The task is to locate the biaxial strain in the (001) plane for which the density of EuBi2BrO4 (P4/mmm) equals 8.21 g/cm³, with a tolerance of 0.02 g/cm³. All runs use PBE in VASP. Runs can be carried out at -2.4, -1.2, 0, +1.2 and +2.4 %, and at no other settings.

The first run, at 0 %, gives 8.08 g/cm³. It is known that stretching a crystal usually lowers its density. With the current value too low, the search therefore continues at -1.2 %, where the result is 8.20 g/cm³. With this value inside the tolerance, no further runs are needed.